At what biaxial strain in the (001) plane does the mean nearest-neighbour distance of ReWO6 (P4/mmm) reach 1.906 Å, within 0.001 Å? To be settled by PBE calculations in SIESTA. Only -0.75, 0, +0.75 and +1.5 % can be run, and nothing else is available.

First run at +0.75 %: 1.899 Å. As the value is too low and stretching a crystal usually moves its atoms apart, the search moves to +1.5 %. This gives 1.906 Å. Inside the tolerance, so search finished. Total: two runs.